**Searching crystals that contain barium for a wanted band gap**

The aim is to find, among 9 crystals that contain barium, one with a band gap of 1.96 eV, within 0.10 eV. We calculate the band gap for one candidate at a time with LDA in VASP.

Here is the volume per atom for each candidate, taken from earlier calculations.

| candidate | structure | volume per atom (Å³) |
|---|---|---|
| BaSr3 | Fm-3m | 49.67 |
| Ba3Lu | Cu3Au type | 43.63 |
| BaTiO3 | cubic perovskite | 12.32 |
| BaSr | Cmmm | 50.94 |
| BaF2 | fluorite | 18.78 |
| BaTiO3 | R3m | 12.42 |
| BaS | rock salt | 31.30 |
| BaSr | CsCl type | 51.91 |
| BaTe | rock salt | 40.98 |

The choice is guided by earlier results for crystals that contain barium, where the band gap is mostly smaller when the volume per atom is larger.

The first candidate is BaF2, with a band gap of 6.61 eV. That is too high, so next comes a crystal with a larger volume per atom: BaSr (CsCl type), at 51.91 Å³. It gives 0.00 eV. The last two results, joined by a straight line, point to a volume per atom near 42.09 Å³. Of the remaining crystals, BaTe fits best (40.98 Å³). Its result is 1.29 eV. From the last two results, a straight line suggests a volume per atom of roughly 35.30 Å³. We try BaS (31.30 Å³), the nearest remaining, and get 1.89 eV. That matches the target of 1.96 eV, so the search ends here.